Among 11 crystals that contain titanium, a crystal with a maximum zone-centre phonon frequency without LO shift of 350.0 cm⁻¹, within 10.0 cm⁻¹, is sought. Candidates are calculated one after another with optB88-vdW, using CP2K. Values of the mean nearest-neighbour distance from earlier calculations are available for all candidates and are collected below.

| candidate | mean nearest-neighbour distance (Å) |
|---|---|
| TiB2 (P6/mmm) | 1.96 |
| Ti3Te5Se (R3) | 2.69 |
| Ti3AuC (Pm-3m) | 2.26 |
| TiS (WC type) | 2.49 |
| TiN (rock salt) | 2.13 |
| Ti3Se5S (P3m1) | 2.54 |
| TiAlIrRu (P4mm) | 2.62 |
| TiTaN2 (P-3m1) | 2.18 |
| TiSn3Te4S4 (C2/m) | 2.69 |
| HfTiS4 (P-3m1) | 2.49 |
| TiMo3Se8 (P-6m2) | 2.57 |

The choice of the next candidate is guided by earlier results for crystals that contain titanium, in which a larger mean nearest-neighbour distance is mostly accompanied by a lower maximum zone-centre phonon frequency without LO shift.

For TiMo3Se8, the first candidate, the result is 327.6 cm⁻¹. To bring the result up, a candidate with a smaller mean nearest-neighbour distance is needed. The next calculation is for Ti3Se5S, with a mean nearest-neighbour distance of 2.54 Å, and gives 342.9 cm⁻¹. The result matches the target of 350.0 cm⁻¹ within the tolerance, so this crystal is the one sought, found after two runs.